For LaRu3Si2 (P6/mmm), the question is which biaxial strain in the (0001) plane yields a density of states near the Fermi level of 0.904 states/eV per atom, within 0.003 states/eV per atom. The answer is sought through LDA calculations performed with PySCF 2.15.1. All calculations start from geometries previously relaxed with PBEsol. Calculations are available only at the following settings: -1.2, 0, +1.2 and +2.4 %.

The run at 0 % returns 0.898 states/eV per atom. Being too low, the result calls for a second run to establish the direction. At +2.4 %, the value is 0.817 states/eV per atom. Since the previous step was in the wrong direction, the search turns to -1.2 %. The result is 0.906 states/eV per atom. This lies within the tolerance, and the search ends here. Interpolation between the calculated points gives about -0.90 % for a value of exactly 0.904 states/eV per atom.

The complete record of runs, in the order in which they were made, is as follows.

```
strain (%),DOS within 0.2 eV of the Fermi level (states/eV per atom)
0,0.898
2.4,0.817
-1.2,0.906
```